The task is to find, among 11 crystals of space group Cmmm, one with a density of 6.583 g/cm³ within 0.100 g/cm³. Candidates are calculated one by one with PET-OMat-S in UPET 0.3.1. The mean atomic mass of each candidate is already known:

| candidate | mean atomic mass (u) |
|---|---|
| MnFe3Co2 | 56.7 |
| SnPb3Te4 | 156.3 |
| NbWSi4 | 64.8 |
| Al3Ni2Ru | 49.9 |
| VInO4 | 38.3 |
| TiTa2NbO8 | 52.6 |
| La2YTaO7 | 60.0 |
| Ta2VO6 | 56.5 |
| TiTa3 | 147.7 |
| BaCa2Ti3O9 | 33.7 |
| NbMoS4 | 52.8 |

Earlier results for crystals of space group Cmmm show that those with a higher mean atomic mass mostly have a higher density. This guides the choice among the candidates.

First comes NbMoS4. Its density is 4.495 g/cm³. The result is too low. A crystal with a higher mean atomic mass follows, NbWSi4 at 64.8 u, and gives 7.574 g/cm³. The last two results, joined by a straight line, call for a mean atomic mass near 60.9 u. Among those left, La2YTaO7 (60.0 u) is closest. It gives 6.651 g/cm³. This crystal meets the target of 6.583 g/cm³ within the tolerance and is the one that was looked for.